The question addressed here is what strain along [001] under uniaxial stress gives TaVMoO8 (Cm) a volume per atom of 13.370 Å³, within 0.020 Å³. It is answered by a sequence of PBEsol calculations in the unnamed code. Calculations are available only at the following settings: -2, -1, 0, +1 and +2 %.

The search begins at 0 %, where the result is 13.246 Å³.

So far the result is too low. It is known that stretching a crystal usually gives it more volume. The search therefore moves to +2 %, which yields 13.406 Å³.

Since the target falls between the values obtained at 0 % and +2 %, an intermediate setting, +1 %, is tried next. The result is 13.323 Å³.

The target of 13.370 Å³ is not reached within the tolerance at any available setting. It falls between the values obtained at +1 % and +2 %, which are neighbours in the list of settings. The setting +2 % gives the nearest value, 13.406 Å³, and linear interpolation suggests about +1.6 % for the target.

The runs described above are listed below in the order in which they were carried out.

| strain (%) | volume per atom (Å³) |
|---|---|
| 0 | 13.246 |
| 2 | 13.406 |
| 1 | 13.323 |